Which share of Si replaced by Pb gives SiGeSn2 (P3m1) a density of 5.775 g/cm³ within 0.070 g/cm³? Calculations with r2SCAN in VASP 6.6.1 answer this. The accessible settings are limited to 0, 25, 50, 75 and 100 %.

A first calculation at 25 % returns 5.434 g/cm³. The value is too low, but a single point gives no direction. At 75 % the result is 6.117 g/cm³. A linear estimate from the last two points gives about 50 %. The closest setting available, 50 %, gives 5.798 g/cm³. This meets the target within the tolerance, which ends the search.

Table of all runs in chronological order:

```json
[
  {"share replaced (%)": 25, "density (g/cm³)": 5.434},
  {"share replaced (%)": 75, "density (g/cm³)": 6.117},
  {"share replaced (%)": 50, "density (g/cm³)": 5.798}
]
```